## Search over the biaxial strain in its plane for a target minimum direct gap of HfTeSe (single layer)

For HfTeSe (single layer), the biaxial strain in its plane giving a minimum direct gap of 1.063 eV (within 0.007 eV) is determined by a series of r2SCAN runs in GPAW 26.7.0. No settings other than 0, +0.75, +1.5 and +3 % were considered in the runs.

At +1.5 %, the first run yields 1.097 eV. Too high a value is obtained, so a second run is made at +0.75 % to establish the direction. The result is 1.059 eV. With this, the tolerance is satisfied. In total, two runs were made.